The question addressed is which strain along [001] under uniaxial stress brings the density of W2SeS3 (Pmm2) to 8.817 g/cm³, within 0.008 g/cm³. Answers are obtained from PET-OMAD-S+D3(BJ) calculations carried out in UPET. Calculations are available only at the following settings: -1, 0, +1 and +2 %.

At +1 %, the initial calculation yields 8.714 g/cm³. The result up to this point is too low. Given that stretching a crystal usually lowers its density, the setting 0 % is examined next. It gives 8.764 g/cm³.

According to a linear estimate based on the last two runs, the target should be met at about −1.1 %. At −1 %, the nearest setting that can be used, the result is 8.819 g/cm³. With this result inside the tolerance, the search is complete after three runs.